Identifying a crystal with a given substitution energy among point defects in crystals that contain zinc

For 14 point defects in crystals that contain zinc, the substitution energy is computed candidate by candidate with PBE in the unnamed plane-wave code until one reaches 2.061 eV within 0.100 eV. From earlier calculations, the candidates have the following changes in volume per atom:

| candidate | crystal structure | defect | change in volume (%) |
|---|---|---|---|
| Mg4ZnHgSe2S4 | Cm | Bi-doped, cell of 24 atoms | 4.25 |
| Zn2Al3InO8 | Cm | Au-doped, cell of 28 atoms | 2.03 |
| ZnSnF6 | Pm | Pb-doped, cell of 32 atoms | 2.08 |
| Zn7CdS8 | P3m1 | Ag-doped, cell of 64 atoms | -0.43 |
| Zn3Cd8HgSe10S2 | P1 | Bi-doped, cell of 24 atoms | 2.48 |
| Mg2Zn3SnSe3S3 | P31m | Sb-doped, cell of 36 atoms | 0.22 |
| ZnSnAs2 | P-4m2 | Bi-doped, cell of 32 atoms | 4.21 |
| MgZnSe2 | R3m | Ag-doped, cell of 28 atoms | 1.04 |
| ZnSiCS | R3m | N-doped, cell of 28 atoms | -0.41 |
| Zn2CdTe3 | P3m1 | Cu-doped, cell of 24 atoms | -1.42 |
| MgZn5O6 | Cm | Cu-doped, cell of 36 atoms | -0.12 |
| MnZn2Te3 | Imm2 | Bi-doped, cell of 36 atoms | 0.18 |
| ZnGeN2 | P3m1 | Fe-doped, cell of 36 atoms | -0.51 |
| CeZnAgAs2 | P3m1 | Al-doped, cell of 30 atoms | 0.45 |

For point defects in crystals that contain zinc, a higher substitution energy is mostly found together with a larger change in volume per atom, according to earlier results. Candidates are chosen accordingly.

The first candidate, Bi-doped MnZn2Te3, gives a substitution energy of 1.927 eV. The last value lies below the target. Moving to a larger change in volume per atom, Sb-doped Mg2Zn3SnSe3S3 (0.22 %) is calculated, and 2.097 eV is obtained. With this result, the crystal matching the target of 2.061 eV is found.